Among 13 crystals of space group P4/mmm, we look for an elastic constant C33 of 179 GPa within 20 GPa, running r2SCAN calculations in VASP for one candidate at a time.

The following table collects the volume per atom of the candidates from earlier calculations.

<table>
<tr><th>candidate</th><th>volume per atom (Å³)</th></tr>
<tr><td>Mg3BN3</td><td>10.614</td></tr>
<tr><td>NbMoC2</td><td>10.810</td></tr>
<tr><td>HfAl</td><td>18.544</td></tr>
<tr><td>CuPd2Sn</td><td>15.410</td></tr>
<tr><td>GeSnS2</td><td>22.199</td></tr>
<tr><td>ZrHfC2</td><td>12.757</td></tr>
<tr><td>BaTaNO2</td><td>13.839</td></tr>
<tr><td>Ti2Pb2O5</td><td>13.906</td></tr>
<tr><td>TaAl</td><td>16.579</td></tr>
<tr><td>NiIr</td><td>12.455</td></tr>
<tr><td>NaLaAsI</td><td>31.426</td></tr>
<tr><td>Pb2TeS</td><td>31.102</td></tr>
<tr><td>HfTaSi2</td><td>17.862</td></tr>
</table>

Among crystals of space group P4/mmm, a larger volume per atom mostly goes with a lower elastic constant C33, according to earlier results. The search uses this to pick candidates. For NiIr, the first candidate, we get 364 GPa. Too high. We therefore turn to HfAl, whose volume per atom is larger at 18.544 Å³, and obtain 174 GPa. This crystal meets the criterion, and the search closes.